The aim is to find the biaxial strain in the (001) plane at which Mg2GeO4 (I-42d) has a mean nearest-neighbour distance of 1.8238 Å, within 0.0005 Å. The runs use PBEsol in VASP 6.6.1. Calculations are available only at -3, -1.5, 0, +1.5 and +3 %.

A first calculation at 0 % yields 1.8249 Å. So far the value was too high. The search moved to -3 % because stretching a crystal usually moves its atoms apart. This run gave 1.8206 Å. The results at -3 % and 0 % lie on either side of the target. So -1.5 % is tried next. It gives 1.8224 Å. Between the neighbouring settings -1.5 % and 0 %, the result crosses the target of 1.8238 Å. Both results remain outside the tolerance. Of the two, 0 % comes closest, with 1.8249 Å. By a straight line, the target would be reached at about -0.7 %.